Tuning the electron affinity of CdCl2 (R-3m) by varying the number of layers

This section finds the number of layers that gives CdCl2 (R-3m) an electron affinity of 4.32 eV, within 0.02 eV. All runs used PBE+D3(BJ) as implemented in Quantum ESPRESSO. Only 1, 2, 3 and 5 layers are available as settings for the runs.

At 5 layers, the result is 4.38 eV. An extreme setting was tried first. It gave a value that was too high, which left settings on one side only. The second run, with 2 layers, gave 4.24 eV. The results at 2 layers and 5 layers bracket the target. A run at 3 layers, between them, gives 4.32 eV. This meets the target within the tolerance. The search required three runs.

The following table gives every run, in the order in which it was carried out.

```
layers  electron affinity (eV)
5                         4.38
2                         4.24
3                         4.32
```